At which pressure does the volume per atom of KLaTiO4 (P4/nmm) come to 14.2 Å³, within 0.1 Å³? Calculations with PET-OMat-S, run in UPET 0.3.1, are used to answer this. Runs can be performed at the following settings only: 0, 2.5, 5 and 7.5 GPa.

A first run at 0 GPa gives 14.6 Å³.

So far the result is too high. It is known that pressure lowers the volume per atom. The next setting was therefore 5 GPa, which gave 13.9 Å³.

A linear estimate from the last two runs puts the target near 2.9 GPa. The closest setting available is 2.5 GPa, which gives 14.2 Å³.

The target of 14.2 Å³ is met within the tolerance. The search is complete after three runs.